Looking through crystals of space group I4/mmm to match a required longitudinal speed of sound

Among 11 crystals of space group I4/mmm, the aim was to find one with a longitudinal speed of sound of 5.4 km/s, within 0.2 km/s. Each candidate was calculated separately with MACE-MPA-0 in MACE.

The table below lists the volume per atom of each candidate, taken from earlier calculations.

```
candidate    volume per atom (Å³)
Mg4ZnO5                       9.8
Sr4As2O                      27.9
KMn2As2                      21.3
Ni3PtSi4Ge4                  15.6
Co4Ni3                       10.9
Ti2N2O                       14.5
Co8Pt                        11.5
Nb4VN5                       10.6
Sc5MnAl2C2                   17.0
ZnSn4Te5                     31.2
Sc2FeGe2Sn4                  21.7
```

The choice was guided by earlier results for crystals of space group I4/mmm, in which a larger volume per atom was mostly found together with a lower longitudinal speed of sound.

1. First, ZnSn4Te5 was calculated, giving a longitudinal speed of sound of 3.1 km/s.
2. To bring the value up, a candidate with a smaller volume per atom was needed. The choice was Sc2FeGe2Sn4, at 21.7 Å³, and its result was 3.4 km/s.
3. Since the result was below the target, I moved to a smaller volume per atom and took Ni3PtSi4Ge4 (15.6 Å³). This gave 5.1 km/s.
4. A linear estimate based on the last two results gave a volume per atom of about 14.5 Å³. The closest remaining candidate, Ti2N2O at 14.5 Å³, gave 7.9 km/s.

The search was stopped because no untried candidate had a volume per atom between 14.5 Å³ and 15.6 Å³, which was the range where the results and the search rule placed the wanted crystal. The nearest value found was 5.1 km/s, for Ni3PtSi4Ge4.